The aim is to find which of 10 point defects in crystals that contain mercury has a change in volume per atom of 1.19 %, to within 0.20 %. The change in volume per atom is calculated for one candidate at a time with PBEsol in CP2K 2026.2.

For reference, the table below lists the distance to the site's neighbours of every candidate from previous calculations.

\begin{tabular}{lrrr}
\hline
candidate & crystal structure & defect & mean distance to neighbours (Å) \\
\hline
ZnCdHg4Se6 & Cm & 4.17\% P & 2.44 \\
HgZnTe2 & R3m & Al-doped, cell of 28 atoms & 2.71 \\
CdHgTeSe & Pmm2 & 25\% Br & 2.97 \\
Cd3Hg3Te4Se2 & Cm & I-doped, cell of 24 atoms & 3.12 \\
ZnHgSeS & Pmm2 & 25\% Cl, +3\% biaxial strain in the (001) plane & 2.75 \\
CdHg4Te5 & I-4m2 & Cu-doped, cell of 30 atoms & 2.58 \\
HgTe & zinc blende & 12.5\% I & 3.12 \\
Cd3Hg3SeS5 & P3m1 & 6.67\% Bi & 2.83 \\
Hg2TeSe & R3m & In-doped, cell of 28 atoms & 2.73 \\
CdHg2Te3 & C2 & 16.7\% Bi & 2.88 \\
\hline
\end{tabular}

The choice is guided by earlier results for point defects in crystals that contain mercury: in these, the change in volume per atom is mostly larger where the distance to the site's neighbours is larger.

First, ZnCdHg4Se6 with 4.17% P is calculated: −0.77 %. This is too low, so a crystal with a larger distance to the site's neighbours is tried next: Al-doped HgZnTe2, whose distance to the site's neighbours is 2.71 Å. It gives 1.21 %. That matches the target of 1.19 %, and the search stops after two runs.